This entry seeks a crystal with a minimum direct gap of 2.7 eV, within 0.1 eV, among 10 crystals that contain aluminium. Each candidate is calculated in turn with r2SCAN, using VASP. The calculations start from structures relaxed beforehand with PBEsol. The mean atomic mass of each candidate is already known and is listed below.

```
candidate	mean atomic mass (u)
AlIn5N6 (P31m)	57.09
Al5GaP3N3 (Cm)	28.30
ScAl4BN6 (P3m1)	20.64
YAl2Cu3O6 (C2/m)	35.79
Al2GaIn3N6 (P3m1)	46.02
Al3GaSe6 (R3)	62.45
YAl3O6 (R3)	26.58
Zn2Al2CdO6 (R3m)	35.74
YAlIn2N4 (I-4m2)	50.19
AlIn3N4 (P3m1)	53.43
```

In earlier results for crystals that contain aluminium, those with a higher mean atomic mass have mostly shown a smaller minimum direct gap. The search makes use of this.

For AlIn5N6, the first candidate, the minimum direct gap comes out at 0.6 eV.

The value lies below the target, so YAl2Cu3O6, whose mean atomic mass of 35.79 u is lower, is calculated next, giving 2.3 eV.

A linear estimate from the last two results places the target near a mean atomic mass of 30.78 u. The closest remaining candidate is Al5GaP3N3, at 28.30 u, which yields 0.8 eV.

Contrary to the rule of thumb, Al5GaP3N3 lies further from the target, which shows that the mean atomic mass is not all that counts. With the result below the target, ScAl4BN6 follows, having a mean atomic mass of 20.64 u, which is lower. Its result is 2.8 eV.

That result is within the tolerance, and this crystal is therefore the one sought.